I wanted to find the biaxial strain in the (11-20) plane at which Al2Ga2InP5 (R3m) had a density of 3.450 g/cm³, to within 0.020 g/cm³, and ran PET-MAD-S 1.6 calculations in UPET 0.3.1 to find it. I was limited to runs at -3, -1.5, 0, +1.5 and +3 %, so no intermediate settings were tried.

Starting at −3 %, I got 3.745 g/cm³. With the result too high, I used the fact that stretching a crystal usually lowers its density to pick the side of the next step. −1.5 % gave 3.668 g/cm³. From a linear estimate based on the last two runs, the target lay at about +2.7 %. I used +3 %, the nearest setting available, and got 3.440 g/cm³. That matched the target of 3.450 g/cm³ within the tolerance, so I stopped.

The runs described above, in the order they were made, were as follows:

<table>
<tr><th>strain (%)</th><th>density (g/cm³)</th></tr>
<tr><td>−3</td><td>3.745</td></tr>
<tr><td>−1.5</td><td>3.668</td></tr>
<tr><td>3</td><td>3.440</td></tr>
</table>